The task is to determine the share of N replaced by C at which the mean nearest-neighbour distance of TaN (WC type) reaches 2.217 Å, within 0.002 Å. This is addressed by calculations with PBEsol in VASP. Only the following settings can be evaluated: 0, 33.3, 66.7 and 100 %.

A first calculation at 66.7 % yields 2.241 Å. With the value too high and only one run available, the correct direction is unknown. A run at 33.3 % gives 2.226 Å. A straight line through the last two runs reaches the target at about 13 %. The nearest available setting is 0 %, which gives 2.218 Å. This satisfies the tolerance, and the search is concluded.